To find the biaxial strain in the (0001) plane at which La2ScAlO6 (R-3) has a density of 6.047 g/cm³, within 0.020 g/cm³, a series of PBEsol calculations was run in VASP 6.6.1. Only the settings -2, -1, 0, +1 and +2 % were available for the runs.

At 0 %, the first calculation gives a value of 6.218 g/cm³. At this point the result is too high. It is known that stretching a crystal usually lowers its density. This points the search toward +2 %, where the value is 6.053 g/cm³. Since this falls within the tolerance, the search is finished.